For ZnAu (CsCl type), the shortest interatomic distance is to be brought to 2.748 Å, within 0.005 Å, by varying the isotropic strain. Calculations with PBEsol in the unnamed code supply the values. Results can be obtained at -3, -2.5, -1.5, -1, 0, +1, +1.5, +2, +2.5 and +3 %, but not at intermediate settings.

The first run, at -3 %, gives 2.628 Å. So far the result is too low. It is known that stretching the lattice lengthens the bonds. The search therefore moves to 0 %, which gives 2.709 Å. A straight line through the last two runs reaches the target at about +1.44 %. The nearest available setting is +1.5 %, which gives 2.750 Å. This meets the tolerance. The search is complete.

The following table summarises each run in turn, from first to last.

```json
[
  {"strain (%)": -3, "shortest distance (Å)": 2.628},
  {"strain (%)": 0, "shortest distance (Å)": 2.709},
  {"strain (%)": 1.5, "shortest distance (Å)": 2.750}
]
```